Among 16 crystals that contain zinc, one with a minimum direct gap of 1.437 eV, within 0.100 eV, is sought. Candidates are calculated one at a time with PBEsol in VASP 6.6.1.

Earlier calculations supply the following values of mean nearest-neighbour distance:

| candidate | structure | mean nearest-neighbour distance (Å) |
|---|---|---|
| ZnAl2SiN4 | Pm | 1.813 |
| ZnGeO3 | R-3c | 1.798 |
| ZnHgS2 | R3m | 2.376 |
| Na2Zn2CS | P4mm | 2.395 |
| Zn3Cd2Te5 | R3m | 2.666 |
| CaZnO2 | P-4m2 | 2.065 |
| Mg5ZnO6 | P31m | 1.971 |
| Na2ZnSnO4 | C222_1 | 2.032 |
| Zn2HgTe3 | I-4m2 | 2.665 |
| Zn4Se3S | Cm | 2.383 |
| Zn2HgTe2Se | Imm2 | 2.588 |
| CaZn2CdO4 | Amm2 | 2.028 |
| HfZn4SnO8 | P2/m | 1.957 |
| CaZnTeSe | P3m1 | 2.585 |
| Zn5Se2S3 | I-4m2 | 2.360 |
| Zn4Si3GeN8 | P1 | 1.823 |

Earlier results for crystals that contain zinc show that those with a larger mean nearest-neighbour distance mostly have lower values of minimum direct gap. This guides the choice.

The first candidate is Zn3Cd2Te5, with a minimum direct gap of 0.762 eV.

Too low. Moving to a smaller mean nearest-neighbour distance, the next candidate is Na2Zn2CS (2.395 Å), which yields 0.984 eV.

Through the last two results, a straight line meets the target near a mean nearest-neighbour distance of 1.842 Å. Zn4Si3GeN8, with 1.823 Å, is closest of those left and gives 3.109 eV.

Linear estimate from the last two results: a mean nearest-neighbour distance of about 2.273 Å. Next is Zn5Se2S3, nearest at 2.360 Å, giving 1.622 eV.

A linear estimate from the last two results points to a mean nearest-neighbour distance of about 2.427 Å. The nearest remaining candidate is Zn4Se3S, at 2.383 Å, which gives 1.382 eV.

Being close enough to 1.437 eV, this crystal ends the search.